# The ionisation energy of films with (010) faces that contain nitrogen: looking for a match

The task is to find, among 9 films with (010) faces that contain nitrogen, one whose ionisation energy equals 4.091 eV to within 0.090 eV. Candidates are calculated one after another with r2SCAN, using VASP. Relaxation of the crystal structures preceded these calculations and was carried out with PBEsol. Previous calculations have established the band gap of all the candidates, which are summarised in the table below.

<table>
<tr><th>candidate</th><th>crystal structure</th><th>film</th><th>band gap (eV)</th></tr>
<tr><td>Ge2SiN4(010)</td><td>P2_1/m</td><td>7.6 Å</td><td>1.37</td></tr>
<tr><td>SiGeN2O(010)</td><td>Cm</td><td>7.5 Å</td><td>2.11</td></tr>
<tr><td>InAlN2(010)</td><td>Pna2_1</td><td>16.6 Å</td><td>1.77</td></tr>
<tr><td>Al3InN4(010)</td><td>Cm</td><td>8.0 Å</td><td>2.05</td></tr>
<tr><td>B2AsN(010)</td><td>C2/m</td><td>5.3 Å</td><td>0.27</td></tr>
<tr><td>YSc3InN5(010)</td><td>Imm2</td><td>4.6 Å</td><td>1.49</td></tr>
<tr><td>ScAlN2(010)</td><td>Pmmn</td><td>8.7 Å</td><td>1.55</td></tr>
<tr><td>YAl2InN4(010)</td><td>–</td><td>12 Å, Y at the surface</td><td>1.17</td></tr>
<tr><td>Sc2GaN3(010)</td><td>Immm</td><td>6.7 Å</td><td>1.37</td></tr>
</table>

The choice of candidates is guided by a trend seen in earlier results for films with (010) faces that contain nitrogen, in which a larger band gap is mostly accompanied by a higher ionisation energy.

The first calculation, for YAl2InN4(010), yields 3.041 eV. The last result lies below the target, which points to a crystal with a larger band gap. ScAlN2(010), at 1.55 eV, produces 4.105 eV. This is the crystal the search was meant to find, and it took two runs to reach it.